The mean nearest-neighbour distance of Zr2Hf2Se3S5 (single layer) depends on the biaxial strain in its plane, and the task is to find the setting at which it equals 2.550 Å within 0.002 Å. All calculations use PET-OMAD-S in UPET 0.3.1. Only the settings -1.5, 0, +1.5 and +3 % are available for the runs.

The initial run is made at 0 % and gives 2.560 Å.

Stretching a crystal usually moves its atoms apart, as is known from physics. With the current value too high, this fixes the side on which the next setting lies, and −1.5 % was therefore run. Its result was 2.550 Å.

The value now agrees with the target of 2.550 Å within the tolerance, and the search is complete after two runs.